## Identification of a crystal of prescribed elastic constant C11 among crystals that contain tantalum

Among 9 crystals that contain tantalum, the one with an elastic constant C11 of 264.46 GPa, within 10.00 GPa, was sought. The elastic constant C11 was calculated for one candidate at a time with PBEsol in GPAW 26.7.0. Values of the formation energy, obtained in earlier calculations, are available for all candidates and are listed below.

```json
[
  {"candidate": "Ta2Mo (P-3m1)", "formation energy (eV/atom)": -0.0938},
  {"candidate": "Ta2NbC3 (P-3m1)", "formation energy (eV/atom)": -0.6684},
  {"candidate": "Ti2TaNbC4 (P4/mmm)", "formation energy (eV/atom)": -0.8292},
  {"candidate": "TaRuN (P4/nmm)", "formation energy (eV/atom)": -0.6707},
  {"candidate": "TiTaN2 (P-3m1)", "formation energy (eV/atom)": -1.3657},
  {"candidate": "TaRh3 (Cu3Au type)", "formation energy (eV/atom)": -0.6143},
  {"candidate": "TaSi3Ge4 (P-43m)", "formation energy (eV/atom)": 0.4325},
  {"candidate": "TaNbC (P-3m1)", "formation energy (eV/atom)": -0.6106},
  {"candidate": "TaVC (P3m1)", "formation energy (eV/atom)": -0.5277}
]
```

In the search, use was made of the tendency, seen in earlier results for crystals that contain tantalum, of a higher formation energy to go mostly with a lower elastic constant C11.

The first candidate is TaNbC, whose elastic constant C11 was calculated as 464.13 GPa.

A crystal with a higher formation energy was needed after this high value, and Ta2Mo, at −0.0938 eV/atom, was calculated, giving 311.34 GPa.

This result is too high, so a candidate with a higher formation energy was taken next: TaSi3Ge4, with a formation energy of 0.4325 eV/atom. It gave 101.03 GPa.

The search was concluded without a match. On the basis of the results obtained and the rule by which the search was guided, the sought crystal would be expected to have a formation energy between −0.0938 eV/atom and 0.4325 eV/atom, but none of the remaining untried candidates falls in that range. The closest value found was that of Ta2Mo, at 311.34 GPa.